## Tuning the uniaxial stress of TiMo2 (Fmmm) by strain along [010] under uniaxial stress

The aim was to find the strain along [010] under uniaxial stress at which TiMo2 (Fmmm) attained a uniaxial stress of −3.888 GPa within 0.500 GPa. Calculations were performed with EAM in LAMMPS. Only the settings -2, -1, +1 and +2 % were available for the calculations.

We started at −2 % and obtained −5.168 GPa.

The value obtained so far was too low. Since more stretching needs more tensile stress, the search moved to −1 %, which gave −2.577 GPa. Between −2 % and −1 %, two adjacent settings, the result crossed the target of −3.888 GPa without either value falling within the tolerance. The nearest result, −5.168 GPa, was obtained with −2 %. By linear interpolation, the target corresponded to about −1.5 %.